This brief records a search for the biaxial strain in the (001) plane that brings the volume per atom of SiGeO4 (P2_1/c) to 8.963 Å³, to within 0.020 Å³, using PET-OMat-S as implemented in UPET. Results can be obtained at 0, +0.75, +1.5 and +2.25 %. Intermediate or additional settings are not available.

At 0 %, the initial calculation yields 8.866 Å³. At this stage the result is too low. It is known that stretching a crystal usually gives it more volume. The search therefore moves to +1.5 %, where the value is 9.067 Å³. A linear estimate from the last two results places the target near +0.72 %. At +0.75 %, the closest setting available, the value is 8.965 Å³. The target is thereby reached within the tolerance, which ends the search after a total of three runs.